We seek, among 15 crystals that contain titanium, a crystal with a formation energy of −1.0996 eV/atom. A deviation of 0.1000 eV/atom is accepted. Each candidate is calculated separately with r2SCAN, using VASP 6.6.1. The mean nearest-neighbour distance of each candidate is known from earlier calculations. The values are listed below.

| candidate | structure | mean nearest-neighbour distance (Å) |
|---|---|---|
| TiSi2GeO8 | Immm | 1.8121 |
| Sr2HfTiO6 | Fm-3m | 2.1414 |
| MgTi3 | Cu3Au type | 2.9390 |
| Ca2TiSnO6 | R3 | 2.0442 |
| TiS2 | Fd-3m | 2.4273 |
| TiMo | CsCl type | 2.7344 |
| Hf3Ti2C5 | Immm | 2.2306 |
| Ti2Al3C4 | P6_3/mmc | 2.0396 |
| TiSnSe4 | I-4 | 2.4269 |
| HfTiMo2Si8 | P2 | 2.5264 |
| HfTi2TaSi8 | Pm | 2.5114 |
| Ti2TaWSi4 | Pmm2 | 2.6125 |
| TiAl2 | I4_1/amd | 2.7255 |
| Ti3Al4 | I4/mmm | 2.7638 |
| Hf2Ti5N7 | C2/m | 2.1424 |

Earlier results suggest a rule that holds for crystals that contain titanium. Where the mean nearest-neighbour distance is larger, the formation energy is mostly higher as well. We follow this rule in choosing candidates. First, TiSnSe4 is calculated. Its formation energy is −0.7067 eV/atom. The value is too high. A smaller mean nearest-neighbour distance is called for, so Hf3Ti2C5 comes next (2.2306 Å). The result is −1.0822 eV/atom. This is the crystal we were looking for.